Among 12 crystals that contain magnesium, one with a minimum direct gap of 4.0 eV to within 0.1 eV was sought. Candidates were calculated one at a time with LDA in GPAW 26.7.0. Structural relaxation had been carried out separately with PBE, prior to the calculations reported here.

For each candidate, the known mean atomic mass is given in the following table.

```
candidate                  mean atomic mass (u)
Mg2SeS (R3m)                               39.9
MgZnF4 (I4_1/amd)                          27.6
MgCdTe2 (Pmn2_1)                           98.0
MgPbTeSe (R3m)                            109.5
Mg2HfSiO6 (R3)                             35.1
Mg2ZrGeO6 (R3)                             30.8
MgGeSn2O6 (R3)                             43.0
MgZnSiGeO6 (R3)                            28.6
KLaMgMoO6 (F-43m)                          39.4
MgSnO3 (cubic perovskite)                  38.2
Ca2MgMoO6 (I4/m)                           29.6
Mg3As2 (Ia-3)                              44.6
```

For crystals that contain magnesium, earlier results indicate that the minimum direct gap is mostly smaller where the mean atomic mass is higher. This relation was used to choose candidates.

To begin, Ca2MgMoO6 is taken, giving a minimum direct gap of 2.3 eV. Since the value is below the target, the next choice is MgZnF4, whose mean atomic mass is lower at 27.6 u. The result is 4.1 eV. Because this result lies within the tolerance, this crystal is the one sought, identified after two runs.